Calculations with PET-OMat-S in UPET are used to find which of 13 crystals that contain titanium has a bulk modulus of 183 GPa to within 5 GPa, treating one candidate at a time. For each candidate, the volume per atom has already been calculated. The values are as follows.

```
candidate      structure  volume per atom (Å³)
Ti2AlCu           P4/mmm                  15.2
ScTiN2              P4mm                  10.5
HfTi2N3            P-3m1                  10.4
TiAlCoPt            P4mm                  14.1
TiW5N6             P-31m                  10.1
TiTa2Co9            Cmmm                  11.8
Zr2HfTi5N4          Amm2                  13.8
TiPdGe      half-Heusler                  17.6
TiAlAgRu           I-4m2                  15.4
TiZnNi2             Pmmm                  12.8
TiWN              Pmn2_1                  12.2
Hf2TiVN4          I4/mmm                  10.7
ZrTiWC2              R3m                  12.9
```

For crystals that contain titanium, the bulk modulus is mostly lower where the volume per atom is larger, according to earlier results. This relation informs the selection.

1. The first crystal taken up is TiAlCoPt, and its bulk modulus is found to be 148 GPa.
2. This is below the target, so a crystal with a smaller volume per atom is taken next. The choice is ZrTiWC2, whose volume per atom is 12.9 Å³, and it gives 209 GPa.
3. On a linear estimate from the last two results, the target corresponds to a volume per atom of about 13.4 Å³. The nearest remaining candidate is Zr2HfTi5N4, with 13.8 Å³. It gives 185 GPa.

The crystal thus meets the target of 183 GPa, and the search concludes.